Goal: a strain normal to the plane of 1.99 % for ZrAg5Sn2 (Pmm2), within 0.20 %, by adjusting the biaxial strain in the (100) plane. Calculations: PBEsol, VASP. The only settings available for runs are -2, -1, +1 and +2 %.

I started at +1 %, which gives -0.91 %. The result so far is too low. Since a crystal that is stretched in a plane usually gets thinner across it, I moved to -2 %, which gives 1.94 %. This lies within the tolerance, which ends the search after two runs.